# Adjusting share of P replaced by Bi to reach a target density in BaNaP (P-62m)

For BaNaP (P-62m), the question is which share of P replaced by Bi gives a density of 4.56 g/cm³, with a tolerance of 0.09 g/cm³. The runs use PBEsol in the unnamed plane-wave code. Calculations are available only at 0, 33.3, 66.7 and 100 %.

Starting at 0 %, the result is 3.85 g/cm³. The search began at the end of the range of settings, where the result came out too low. This leaves settings on one side only. With 66.7 % the calculation gives 5.24 g/cm³.

Drawing a straight line through the last two results puts the target near 34 %. The run is made at 33.3 %, the nearest available setting, and gives 4.58 g/cm³. That is close enough to the target of 4.56 g/cm³, and the search stops here.